At which biaxial strain in the (001) plane does the band gap of KNaMgF4 (I4mm) come to 6.22 eV, within 0.02 eV? This was determined from PBEsol calculations in GPAW 26.7.0. It should be kept in mind that calculations are possible at -3.6, -2.4, -1.2 and 0 % and at no other settings.

A first calculation was made at 0 %, giving 6.11 eV. -2.4 % was taken next, giving 6.27 eV. This follows because the first run, made at an extreme setting, was too low, so only settings on one side were left.

A straight line through the last two runs reaches the target at about -1.6 %. The nearest available setting is -1.2 %, which gives 6.19 eV. The search ends without a match. The settings -2.4 % and -1.2 % are neighbours and bracket the target of 6.22 eV, yet both results lie outside the tolerance. -1.2 % comes closest, giving 6.19 eV, and linear interpolation places the target at about -1.6 %.